## ZrMoC2 (P4/mmm): finding the biaxial strain in the (001) plane that gives a wanted Fermi velocity

This entry tracks a search for the biaxial strain in the (001) plane that brings the Fermi velocity of ZrMoC2 (P4/mmm) to 6.448 ×10⁵ m/s, within 0.009 ×10⁵ m/s, using r2SCAN calculations in VASP. Calculations are available only at the following settings: -1.5, -0.75, 0, +0.75 and +1.5 %.

At 0 %, the starting point, the result is 6.508 ×10⁵ m/s. That is too high, and one run alone does not show which way to move, so a second run was made at +0.75 %. It gives 6.454 ×10⁵ m/s. That meets the target within the tolerance, which ends the search after two runs.